At which biaxial strain in the (0001) plane would the minimum direct gap of GeBi2Te4 (R-3m) come to 0.40 eV, within 0.01 eV? We answered this with rev-vdW-DF2 runs in Quantum ESPRESSO 7.5. Only the settings -1, 0, +1 and +2 % were accessible to the calculations.

The search began at 0 %, with a result of 0.51 eV. The result exceeded the target. To find the direction, a second run followed at +2 %, which gave 0.40 eV. This met the target of 0.40 eV within the tolerance after two runs in total.